The goal is a longitudinal speed of sound of 3.445 km/s, with a tolerance of 0.200 km/s, among 11 crystals that contain gallium. We work through them one by one with PET-OMat-S calculations in UPET.

Earlier calculations give us the mean nearest-neighbour distance for each candidate. They are collected here:

| candidate | structure | mean nearest-neighbour distance (Å) |
|---|---|---|
| ScGa2InB4N8 | C2 | 1.716 |
| Al3Ga2InTe6 | Cm | 2.885 |
| Sc2AlGaN4 | R3m | 2.158 |
| GaAs | NiAs type | 2.704 |
| Al2Ga6AsP7 | P3m1 | 2.393 |
| Al2Ga3InN6 | R3 | 1.944 |
| Ga2HgSe4 | I-4 | 2.495 |
| AlGa2SbAs2 | Cm | 2.518 |
| GaIn5Sb5As | Cm | 2.767 |
| Ga3As2N | I-4m2 | 2.274 |
| Lu5Y2GaN8 | P4/mmm | 2.321 |

Earlier results for crystals that contain gallium show that those with a larger mean nearest-neighbour distance mostly have a lower longitudinal speed of sound. That gives us a way to choose the next candidate.

For the first run we take AlGa2SbAs2 and get 4.659 km/s.

We're over the target, so the next candidate should have a larger mean nearest-neighbour distance. GaAs has 2.704 Å, and it comes out at 3.827 km/s.

The linear estimate says a mean nearest-neighbour distance of about 2.789 Å. The best match left is GaIn5Sb5As, with 2.767 Å, and it comes out at 3.466 km/s.

This result falls within the tolerance, which makes this crystal the one being looked for.